Tuning the effective electron mass of GaAs (wurtzite) by biaxial strain in the (11-20) plane

The aim is to find the biaxial strain in the (11-20) plane at which the effective electron mass of GaAs (wurtzite) reaches 0.065 mₑ, within 0.004 mₑ. Calculations with HSE06 in VASP answer this. Calculations could be carried out at -3, 0, +1.5 and +3 % and at no other settings.

The first run, at +1.5 %, gives 0.055 mₑ. The result is below the target. With only one point, the direction is unknown. A run at 0 % gives 0.064 mₑ. The tolerance is met, and the search stops after two runs.